One at a time, candidates from 10 crystals of the Cu3Au type are calculated with PBEsol in GPAW, until one shows a shear modulus of 76.01 GPa within 3.00 GPa. The table below lists the mean nearest-neighbour distance of every candidate, taken from earlier calculations.

| candidate | mean nearest-neighbour distance (Å) |
|---|---|
| NbZn3 | 2.740 |
| Cd3Ni | 2.885 |
| LaIn3 | 3.320 |
| Cd3Mo | 2.944 |
| PtMo3 | 2.774 |
| YIn3 | 3.220 |
| YAl3 | 2.985 |
| Fe3Ge | 2.543 |
| CoNi3 | 2.454 |
| MnNi3 | 2.481 |

The choice is guided by a trend seen in earlier results for crystals of the Cu3Au type: those with a larger mean nearest-neighbour distance mostly show a lower shear modulus. The calculation for Cd3Ni, the first candidate, gives 31.76 GPa. Too low, so Fe3Ge is tried next, with a smaller mean nearest-neighbour distance of 2.543 Å. Its result is 74.96 GPa. That matches the target of 76.01 GPa, and the search stops with this crystal.